The pressure at which the lattice parameter c of LiGaCo2O4 (C2/m) reaches 5.0874 Å, within 0.0060 Å, is sought by calculations with PBE in CP2K 2026.2. No settings other than 0, 4, 8 and 16 GPa were considered in the runs.

At 0 GPa, the first run yields 5.1183 Å. The result is too high, and pressure usually shortens the lattice parameters. The next setting is therefore 8 GPa, for which 5.0850 Å is obtained. The target is thus met within the tolerance after two runs. For exactly 5.0874 Å, interpolation between the runs suggests a setting of about 7.42 GPa.